# In-plane stress of Si2N2O (Cmc2_1) as a function of biaxial strain in the (010) plane

PBE+D3(BJ) calculations in CP2K locate the biaxial strain in the (010) plane that gives Si2N2O (Cmc2_1) an in-plane stress of 8.754 GPa, within 0.900 GPa. The setup permits calculations at -3, -1.5, +1.5 and +3 % and at no other settings.

At -3 %, the first run yields -9.144 GPa. The current result is too low, and more stretching needs more tensile stress. The search therefore tries -1.5 % next and obtains -4.573 GPa. The straight line through the two latest runs hits the target at about +2.9 %. We take +3 %, the nearest setting, and obtain 9.319 GPa. That result meets the tolerance, and the search ends after three runs.